This search covers 13 point defects in crystals that contain carbon. The target is a defect formation energy of 6.5 eV, within 0.2 eV, calculated with PBEsol in the unnamed plane-wave code for one candidate at a time. For each candidate, previous calculations provide the outward shift of the neighbours, as shown below.

```
candidate  crystal structure                                                                                      defect  mean outward shift of neighbours (Å)
TaSi2C3                 P3m1                                                  Si vacancy (site 2 of 4), cell of 47 atoms                                   0.3
Ti4C3N                  R-3m                                                                 N vacancy, cell of 31 atoms                                   0.1
Si4GeC3                P-4m2                                                         Si-on-Ge antisite, cell of 32 atoms                                   0.0
Nb4CN2                 I-4m2                                                  Nb vacancy (5-fold site), cell of 34 atoms                                   0.0
TiSiC2                P6_3mc                                  Si-on-C antisite (next to 3 Si and 1 Ti), cell of 32 atoms                                   0.3
Hf3W3C5                   Cm                                                   W vacancy (site 2 of 2), cell of 32 atoms                                   0.0
Zr2InC              P6_3/mmc                                                                 C vacancy, cell of 31 atoms                                   0.1
Ti2VCN2                 P3m1                                                  Ti vacancy (next to 6 N), cell of 23 atoms                                   0.1
ZrSiC2                  P3m1                                         C vacancy (next to 1 Si and 3 Zr), cell of 31 atoms                                  −0.1
Hf6C5                   C2/m                                                  Hf vacancy (site 1 of 2), cell of 32 atoms                                   0.1
Si7C                      Cm  C-on-Si antisite (site 7 of 7), −0.75% biaxial strain in the (001) plane, cell of 32 atoms                                  −0.3
HfNbAlC                P-3m1                                                         Hf-on-Nb antisite, cell of 32 atoms                                   0.0
Ti3SiC2             P6_3/mmc                                                          C-on-Si antisite, cell of 48 atoms                                   0.0
```

Previous calculations on point defects in crystals that contain carbon show a tendency for the defect formation energy to be higher when the outward shift of the neighbours is larger, and this informs the selection.

1. The calculation for the C-on-Si antisite in Ti3SiC2, the first candidate, gives a defect formation energy of 3.1 eV.
2. The value lies below the target. The next candidate has a larger outward shift of the neighbours: the Si vacancy in TaSi2C3, at 0.3 Å, which gives 6.4 eV.

This crystal is the one sought, and the search ends here.